The task is to find the biaxial strain in the (0001) plane at which SnS2 (CdI2 type) has a minimum direct gap of 1.59 eV, give or take 0.05 eV. We use PBE+D3 in CP2K and try one setting after another. Only -2, -1, 0, +1 and +2 % are available as settings for the runs, and any answer must be chosen from among them.

To get started, we calculate at +1 % and obtain 1.09 eV.

That lies below the target, and one run alone cannot tell us the direction. A second run at −1 % gives 1.60 eV.

That result is close enough to the target, 1.59 eV, and the search ends after two runs.